Using GPAW with PBEsol, a series of runs is made to locate the thickness of a film with (010) faces at which the density of states near the Fermi level of MoAsP (Cmc2_1) matches 0.267 states/eV per atom to within 0.010 states/eV per atom. The set of permitted settings is limited to 5.7, 11.5, 17.2 and 22.9 Å, and any run must use one of these.

Run one is made at 5.7 Å and gives 0.750 states/eV per atom. Next is 17.2 Å, which gives 0.304 states/eV per atom. It was chosen because the first run, at an extreme of the range, gave a value above the target, so only one side of the range was left to search. Continuing in the same direction, since the last step did not go far enough, a run at 22.9 Å gives 0.271 states/eV per atom. The result is within tolerance, which concludes the search.

A summary of the runs, in the order in which they were undertaken, is given in the following table.

| thickness (Å) | DOS within 0.2 eV of the Fermi level (states/eV per atom) |
|---|---|
| 5.7 | 0.750 |
| 17.2 | 0.304 |
| 22.9 | 0.271 |